The task is to find the share of C replaced by N that puts the mean nearest-neighbour distance of ZrC (rock salt) at 2.3068 Å, with a tolerance of 0.0030 Å. We calculate with LDA, using Quantum ESPRESSO. The available settings are 0, 25, 50, 75 and 100 %. There are no runs at any other setting.

The first calculation, at 50 %, yields 2.2897 Å.

25 % next, since the result is too low and a single run shows no direction. It gives 2.3067 Å.

That meets the target of 2.3068 Å within the tolerance, which ends the search.